**Locating a crystal with a specified shear modulus among crystals that contain hafnium**

This workflow searches 12 crystals that contain hafnium for a shear modulus of 41.4 GPa, accepting results within 5.0 GPa. Each candidate is calculated in turn with PET-OMAD-S in UPET. The mean nearest-neighbour distance of each candidate is known from earlier calculations and is listed below.

| candidate | mean nearest-neighbour distance (Å) |
|---|---|
| ZrHf2MoSi8 (C222) | 2.583 |
| Hf4Ti2C3N3 (Pm) | 2.195 |
| ZrHf2C2N (I4mm) | 2.278 |
| Zr3Hf2VN6 (P3m1) | 2.211 |
| Zr3HfN4 (Pm-3m) | 2.268 |
| HfBe5 (P6/mmm) | 2.227 |
| ZrHfTi2Si4Ge4 (C222) | 2.629 |
| Hf2TiSi6 (C222) | 2.593 |
| HfTa2Nb2C5 (P-1) | 2.214 |
| ZrHfV2W2 (Pmma) | 2.760 |
| HfTaC2 (R-3m) | 2.244 |
| MgHfBi2 (R-3m) | 2.980 |

For crystals that contain hafnium, earlier calculations indicate that a lower shear modulus mostly accompanies a larger mean nearest-neighbour distance. The candidates are ranked accordingly.

The calculation for Zr3Hf2VN6, the first candidate, yields a shear modulus of 134.1 GPa. Too high. The next choice is ZrHfV2W2, whose mean nearest-neighbour distance of 2.760 Å is larger, and it yields 43.8 GPa. With this result inside the tolerance, the crystal sought has been found.